Adjusting share of Ge replaced by As to reach a chosen lattice parameter a in Ge (diamond)

The lattice parameter a of Ge (diamond) should come to 5.820 Å (tolerance 0.002 Å). The share of Ge replaced by As is varied, and each setting is calculated with PBE in CP2K. We can set up runs at 0, 1.85, 3.12 and 6.25 % and at no other setting.

The first setting tried is 1.85 %, which gives 5.801 Å. With the value below target, the next run goes to 3.12 % to see the trend. It gives 5.806 Å. Straight-line estimate: 6.7 %. The run at 6.25 %, nearest to it, yields 5.819 Å. That is within the tolerance of the target, so the search stops here.

The table gives every run from this search, in order of execution.

| share replaced (%) | a (Å) |
|---|---|
| 1.85 | 5.801 |
| 3.12 | 5.806 |
| 6.25 | 5.819 |